I went looking among 9 crystals of space group I-42m that contain oxygen for one with a density of states near the Fermi level of 0.33 states/eV per atom (tolerance 0.01 states/eV per atom), running GPAW with PBEsol on one candidate after another. I already had the volume per atom of every candidate from previous calculations, listed below.

| candidate | volume per atom (Å³) |
|---|---|
| Cu2GeO4 | 11.62 |
| KYNb2O6 | 12.30 |
| BaCaRu2O6 | 12.00 |
| BaRu2PbO6 | 12.37 |
| KNb2BiO6 | 12.74 |
| Cu2SnO4 | 12.26 |
| KScNb2O6 | 11.90 |
| SrRu2PbO6 | 11.96 |
| SrCaRu2O6 | 11.55 |

The choice was guided by earlier results on crystals of space group I-42m that contain oxygen: those with a larger volume per atom mostly have a lower density of states near the Fermi level.

1. I started with BaRu2PbO6, whose density of states near the Fermi level came out at 0.51 states/eV per atom.
2. Too high. Next I took KNb2BiO6, whose volume per atom is larger (12.74 Å³), and got 0.33 states/eV per atom.

So this is the crystal I was looking for, and I stopped after two runs.